I want to find the pressure at which TaNbCN (Cm) has a density of 11.19 g/cm³, within 0.01 g/cm³. For this, I run PBE calculations in VASP 6.6.1. The protocol allows runs at 0, 1.5, 3, 4.5 and 6 GPa and at no other settings.

At 0 GPa, the first calculation yields 11.08 g/cm³.

The result so far is too low. Since pressure raises the density, I move to 3 GPa, which gives 11.19 g/cm³. With 11.19 g/cm³ at 3 GPa, the target of 11.19 g/cm³ is met. I needed two runs.